Target: a volume per atom of 21.2 Å³ for Si11Ge (P-4m2), within 0.1 Å³. Setting to vary: biaxial strain in the (001) plane. Each value is calculated with r2SCAN in VASP. Runs are possible only at 0, +1.2, +2.4 and +3.6 %.

First run: 0 %. Result: 20.3 Å³. So far the value is too low. Physics helps here: stretching a crystal usually gives it more volume. The next run therefore uses +2.4 % and gives 20.9 Å³. A straight line through the last two runs reaches the target at about +3.6 %. The nearest available setting is +3.6 %. It gives 21.2 Å³. This is within the tolerance. The search ends after three runs.